## Which strain along [0001] under uniaxial stress gives GaP (wurtzite) the desired band gap

We seek the strain along [0001] under uniaxial stress that brings the band gap of GaP (wurtzite) to 1.318 eV. The tolerance is 0.010 eV. Calculations use PBEsol+SOC in GPAW. Before these calculations, all structures had been relaxed with PBEsol. Calculations are available only at -2.4, -1.6, -0.8 and 0 %.

At -0.8 %, the result is 1.243 eV. This is too low. One run does not show which way to go. A second run at -2.4 % gives 1.071 eV.

A linear estimate from the last two runs gives about -0.10 %. We run at 0 %, the closest setting, and obtain 1.317 eV. This value is close enough to 1.318 eV. The search is complete after three runs.